Using PBE in GPAW, we calculate the formation energy of 10 crystals of four elements one by one until we find a value within 0.0600 eV/atom of -1.1632 eV/atom. The mean atomic mass is already known for every candidate and is listed below.

| candidate | mean atomic mass (u) |
|---|---|
| Zn2Cd3HgSe6 (P3m1) | 95.2 |
| NbTl6AsSe8 (P-43m) | 126.6 |
| BaHfMn2O6 (R3) | 52.2 |
| Na6CuAgO4 (R-3) | 31.1 |
| BaLi2SnSe4 (I-42m) | 73.2 |
| Sc2NbVSi4 (Pm) | 43.3 |
| TiWBi2O8 (C2) | 64.8 |
| HfV2MoSe8 (Cmmm) | 84.0 |
| PdPtSbAs (P3m1) | 124.5 |
| SnPbB2O6 (R-3) | 44.4 |

For crystals of four elements, previous results indicate that the formation energy mostly rises with the mean atomic mass: a higher mean atomic mass tends to mean a higher formation energy. The choice of candidate follows this trend.

The first candidate is HfV2MoSe8, and its formation energy comes out at -0.6067 eV/atom. To bring the value down toward the target, we try a lower mean atomic mass. TiWBi2O8, at 64.8 u, gives -1.9932 eV/atom. A straight line through the last two results suggests a mean atomic mass near 76.3 u. BaLi2SnSe4, at 73.2 u, is the nearest remaining candidate and yields -1.1835 eV/atom. This crystal meets the target of -1.1632 eV/atom within the tolerance, so it is the one we were looking for, found after three runs.